# On the biaxial strain in the (0001) plane needed for a given mean nearest-neighbour distance in GeSiC2 (P3m1)

The question here is the biaxial strain in the (0001) plane at which GeSiC2 (P3m1) attains a mean nearest-neighbour distance of 1.918 Å, within 0.002 Å, and it is answered by calculations with PBEsol in Quantum ESPRESSO. Runs could be performed at -1, 0, +1 and +2 % and at no other settings.

To begin with, a run at 0 % gives 1.913 Å. The value so far was too low. Since stretching a crystal usually moves its atoms apart, the next run moved to +2 %, which gave 1.929 Å. On a straight line through the two latest results, the target falls at about +0.6 %, and the run at +1 %, the nearest available setting, gives 1.921 Å. Between 0 % and +1 %, which are neighbours among the available settings, the target of 1.918 Å is crossed, yet both results miss the tolerance. Of these, +1 % comes closest at 1.921 Å. Linear interpolation places the target near +0.6 %.